At what share of S replaced by Se does the volume per atom of MgCdS2 (P3m1) come to 25.33 Å³, within a tolerance of 0.20 Å³? Calculations with MACE-MPA-0 in MACE 0.3.16 are used to find out. For this question the available runs cover 0, 16.7, 66.7, 83.3 and 100 % only.

A first calculation at 0 % returns 24.69 Å³. The opening run sat at the end of the available range and fell short of the target. Only one direction is left to try, so 16.7 % follows, with a result of 25.36 Å³. The search ends here, since 25.36 Å³ at 16.7 % is within the tolerance. It took two runs.